This part of the data set asks at which thickness of a film with (110) faces the mean nearest-neighbour distance of Cs2PbCl6 (Fm-3m) reaches 2.802 Å, within 0.002 Å. The answer comes from calculations with PBE in Quantum ESPRESSO 7.5. Calculations exist at 3.8, 7.7, 11.5 and 15.3 Å. Settings in between were not run.

At 15.3 Å, the first calculation gives 2.826 Å.
The search started at one end of the available settings. That first value is too high, so the remaining candidates all lie on one side, and 7.7 Å comes next. Its result is 2.801 Å.
Since this falls within the tolerance, the search is complete.